## CSO (R3m): determination of the pressure that yields a target density

It is to be determined at which pressure the density of CSO (R3m) reaches 1.453 g/cm³, within 0.020 g/cm³. This is answered by calculations with HSE06+D3 in VASP. Calculations can be performed only at 0, 0.5, 1 and 2 GPa.

The initial setting is 2 GPa, for which the calculation gives 1.801 g/cm³. So far the result is too high. It is known that pressure raises the density. The search is therefore moved to 0.5 GPa, and 1.577 g/cm³ is obtained.

The last two runs are joined by a straight line, which meets the target at roughly -0.33 GPa. A run at 0 GPa, the nearest available setting, yields 1.453 g/cm³. This result is accepted as within the tolerance, and the search is concluded.